For MgHgH3F (Amm2), we vary the pressure until the minimum direct gap matches 0.78 eV within 0.01 eV. All runs use PBE in the unnamed plane-wave code. The available settings are limited to 0, 2, 4 and 8 GPa.

We start at 8 GPa and obtain 0.90 eV.

The result at the extreme setting exceeds the target, which leaves settings on a single side. Of these, 4 GPa is the next to run, and it returns 0.78 eV.

This satisfies the tolerance, and the search concludes.